Which of 12 films that contain tellurium has an electron affinity of 4.679 eV, to within 0.040 eV? I answer it with LDA in the unnamed code, one candidate after another. The band gap of each candidate is known from earlier calculations and appears in the table below.

| candidate | crystal structure | film | band gap (eV) |
|---|---|---|---|
| ZnHg2Te2S(010) | – | 13 Å, S at the surface | 0.188 |
| Y4Te4SeS(100) | Imm2 | 8.9 Å | 0.468 |
| Be2Cd2HgTe5(11-20) | R3m | 6.4 Å | 1.252 |
| ZnHg2Te2Se(010) | – | 13 Å, Se at the surface | 0.366 |
| Mg2CdHg2Te3S2(010) | Cm | 8.7 Å | 1.534 |
| ZnCd2Te2Se(010) | Imm2 | 8.7 Å | 1.083 |
| Zn2CdHg2Te5(010) | Cm | 6.6 Å | 1.204 |
| CdPbTe2(11-20) | R-3m | 8.7 Å | 0.388 |
| MgSnTeS(11-20) | R3m | 6.1 Å | 1.370 |
| Zn5Be15Te2S18(11-20) | – | 9 Å, Te at the surface | 2.217 |
| ZnHg2Te3(010) | Imm2 | 6.7 Å | 0.972 |
| AlAgTe2(110) | I-42d | 8.8 Å | 1.336 |

For films that contain tellurium, earlier results show the electron affinity mostly falling as the band gap rises. I use this to pick the next candidate.

1. The first candidate is CdPbTe2(11-20), with an electron affinity of 4.483 eV.
2. That is too low, so I take a crystal with a smaller band gap next: ZnHg2Te2S(010), whose band gap is 0.188 eV. It gives 5.055 eV.
3. A straight line through the last two results puts the target at a band gap of about 0.319 eV. Of the crystals left, ZnHg2Te2Se(010) comes nearest (0.366 eV), and it gives 4.823 eV.

I have no untried candidate left in the range that matters. The data and the search rule put the band gap of the wanted crystal between 0.366 eV and 0.388 eV, yet every remaining crystal lies outside that window. ZnHg2Te2Se(010) comes closest with 4.823 eV.